The density of ZrN (rock salt) is to be brought to 7.13 g/cm³, within 0.01 g/cm³, by varying the biaxial strain in the (001) plane. Each run is a PET-OMAD-S calculation in UPET. Runs are possible only at the following settings: 0, +0.8, +1.6 and +2.4 %.

The search starts at 0 %, which gives 7.42 g/cm³. +1.6 % is chosen next, because the value is too high and stretching a crystal usually lowers its density. It gives 7.22 g/cm³. Drawing a straight line through the last two results puts the target near +2.32 %. The run at +2.4 %, the nearest setting, gives 7.13 g/cm³. With 7.13 g/cm³, the setting +2.4 % meets the target of 7.13 g/cm³.